The aim here is to identify, among 9 films that contain oxygen, a crystal whose electron affinity equals 4.64 eV within 0.10 eV. Candidates are calculated one after another with PBE in VASP 6.6.1. The crystal structures had been relaxed beforehand with LDA.

Previous calculations supply the following values of the band gap for the candidates.

| candidate | crystal structure | film | band gap (eV) |
|---|---|---|---|
| AlGaO3(001) | C2/m | 11.0 Å | 1.7 |
| Ti3S2O4(001) | – | 9 Å, S at the surface | 0.5 |
| SnSiO4(010) | Cmmm | 15.9 Å | 1.7 |
| TaNO(001) | P2_1/c | 10.1 Å | 1.8 |
| ZrO2(010) | P2_1/c | 10.4 Å | 1.9 |
| GeO2(0001) | P3_121 | 9.4 Å | 3.0 |
| Ga2O3(100) | – | 12 Å, Ga at the surface | 2.5 |
| Al2CO(11-20) | P-6m2 | 6.9 Å | 2.4 |
| SiO2(001) | P4_12_12 | 5.2 Å | 3.4 |

For films that contain oxygen, earlier results suggest that a larger band gap usually accompanies a smaller electron affinity, and the candidates are chosen with this in mind.

For ZrO2(010), the first candidate, the calculation yields 1.56 eV. The result lies below the target. A candidate with a smaller band gap is therefore selected, namely Ti3S2O4(001), at 0.5 eV, and its calculation yields 5.46 eV. To lower the result, the search moves to a larger band gap, selecting AlGaO3(001) (1.7 eV). The value obtained is 5.11 eV. Being too high, this value points to a crystal with a larger band gap. TaNO(001), with 1.8 eV, is calculated next and gives 5.04 eV. The search concluded without a result after four runs. Taken together with the guiding criterion, the computed values indicate a band gap between 1.8 eV and 1.9 eV for the sought crystal, but no untried candidate lies within that range. Of the crystals studied, TaNO(001) came nearest, with 5.04 eV.